For Al2GaN3 (P3m1), runs with G0W0@PBE in VASP 6.6.1 were used to locate the biaxial strain in the (0001) plane that gives a band gap of 4.100 eV ± 0.010 eV. Prior to these calculations, all structures had been relaxed using PBEsol. Calculations are available only at the following settings: -3, -2, -1 and 0 %.

Starting at 0 %, the value obtained is 4.222 eV.

The search began at the end of the range of settings. That result exceeded the target, which leaves settings in only one direction. Accordingly, -1 % followed, with a result of 4.168 eV.

A linear estimate from the last two results places the target near -2.3 %. The closest setting, -2 %, gives 4.095 eV.

With this result the target of 4.100 eV is met within the tolerance, and the search ends.

For reference, every run described above is collected in the table below, in chronological order.

```
strain (%)  band gap (eV)
0                   4.222
-1                  4.168
-2                  4.095
```